## Matching of a target volume per atom within a set of crystals that contain boron

A volume per atom of 21.29 Å³, within 0.80 Å³, is sought among 15 crystals that contain boron. For this purpose, the candidates are calculated individually with VASP at the PBE level. For all candidates, the mean atomic mass is available beforehand. The values are listed below.

| candidate | structure | mean atomic mass (u) |
|---|---|---|
| Si4B | Im-3m | 24.63 |
| ScB2Sb3 | Immm | 71.98 |
| CuSi3B | P4/mmm | 31.72 |
| ZrW3B2 | P-3m1 | 110.73 |
| LiBC3 | P4mm | 10.76 |
| B4SbP3 | Pmm2 | 32.24 |
| RuB4 | C2/m | 28.86 |
| Rh3MoB | Pm-3m | 83.10 |
| Ba3B2 | Immm | 86.72 |
| HfB10 | P4/mmm | 26.05 |
| Ti4B | Im-3m | 40.46 |
| AlB3Sb4 | C2 | 68.31 |
| Cr3B4 | P6/mmm | 28.46 |
| Sc4BSb3 | P6_3/mmc | 69.49 |
| AlIn2B2As | Cm | 58.86 |

In earlier results for crystals that contain boron, the mean atomic mass and the volume per atom mostly increase together. This relation, limited to crystals that contain boron, served as a guide in the search.

For AlIn2B2As, the first candidate, the volume per atom is calculated to be 19.81 Å³. As the value falls short of the target, a candidate with a higher mean atomic mass is chosen, namely AlB3Sb4 (68.31 u), which yields 21.07 Å³. This crystal is thus the one sought, and no further candidates were calculated. In total, two runs were made.